For Na4SiGeO6 (Cm), the pressure giving a minimum direct gap of 4.282 eV, within 0.030 eV, is located through r2SCAN+D3(BJ) calculations in the unnamed code. All structures had been relaxed with PBE before these calculations. Only the following settings are available for runs: 0, 3, 6 and 9 GPa.

The search begins at 9 GPa, with a result of 4.627 eV. The first run already used a setting at the end of the range, and its value came out too high. That leaves only the settings on one side of it, so the next run uses 6 GPa. It gives 4.462 eV. A straight line through the last two runs reaches the target near 2.7 GPa. The nearest available setting, 3 GPa, gives 4.278 eV. The result lies within the tolerance, and no further runs are needed.